Finding the thickness of a hydrogen-capped film with (0001) faces that gives C (P6_3/mmc) the band gap we want

The question was at which thickness of a hydrogen-capped film with (0001) faces the band gap of C (P6_3/mmc) reaches 3.9 eV, within 0.1 eV. I answered it with HSEsol calculations in VASP. The crystal structures were relaxed with r2SCAN before these calculations. Only 4.1, 8.3, 12.4 and 16.5 Å are available as settings for these runs.

The run at 8.3 Å came first, with 3.4 eV. Since the value was too low and a single run gives no direction, I tried 12.4 Å next and got 3.2 eV.

That went the wrong way, so I tried 4.1 Å, on the other side. It gave 3.9 eV. Since that falls inside the tolerance, no further runs were needed. In total it took three runs.